We sought which of 8 sheets that contain arsenic has an ionisation energy of 6.1 eV, within 0.1 eV, calculating the ionisation energy one candidate at a time with HSE06@PBE in GPAW 26.7.0. Structural relaxation preceded these calculations and was done with r2SCAN+D3(BJ). For each candidate, the table below gives the band gap obtained in earlier calculations.

```
candidate	form	band gap (eV)
As2Se3	2 layers	1.18
GeAs	single layer	2.11
AsPO4	single layer	6.37
As2O3	3 layers	4.84
As2Te3	2 layers	0.89
AsPTe3	single layer	0.75
B2AsN	2 layers	2.45
As2S3	2 layers	2.96
```

In earlier results for sheets that contain arsenic, crystals with a larger band gap mostly had a higher ionisation energy as well, which guides the selection here.

1. A first calculation for AsPTe3 gives 4.7 eV.
2. Since the result falls short of the target, we moved to a larger band gap and calculated GeAs (2.11 eV), obtaining 5.5 eV.
3. On a linear estimate, the target should be met at a band gap near 3.13 eV. As2S3, with a band gap of 2.96 eV, is the nearest of the remaining crystals and gives 6.4 eV.
4. On a linear estimate from the two most recent results, the target corresponds to a band gap near 2.68 eV. The closest remaining candidate is B2AsN, at 2.45 eV. Its result is 5.8 eV.

The search therefore concludes without finding a suitable crystal. According to the guiding rule and the values obtained so far, the band gap of the wanted crystal should lie between 2.45 eV and 2.96 eV, but every untried candidate lies outside this window. The nearest value, 5.8 eV, was found for B2AsN.